Finding a crystal with a set electron affinity among single layers

Here the question was which of 11 single layers reaches an electron affinity of 5.2 eV, to within 0.1 eV. The candidates were done one after another with MS2 in GPAW.

The table below lists the band gap for each candidate, as known from earlier calculations.

| candidate | band gap (eV) |
|---|---|
| CdI2 | 2.86 |
| GaSe | 2.51 |
| BN | 4.93 |
| MoS2 | 1.71 |
| WS2 | 1.93 |
| VSe2 | 0.52 |
| ZrS2 | 1.54 |
| WMoTe4 | 1.20 |
| MoTe2 | 1.23 |
| PtSe2 | 1.53 |
| HfSeS | 1.02 |

Among single layers, a larger band gap has mostly gone with a smaller electron affinity in earlier results. I used that to guide the choice. For the first run I took MoS2, and the result is 4.4 eV. That is too low, so the next candidate should have a smaller band gap: HfSeS, with a band gap of 1.02 eV. It gives 5.0 eV. A straight line through the last two results puts the target at a band gap of about 0.79 eV. Of the crystals left, VSe2 comes nearest (0.52 eV), and it gives 5.3 eV. This crystal is the answer, since its result is within the tolerance of the target.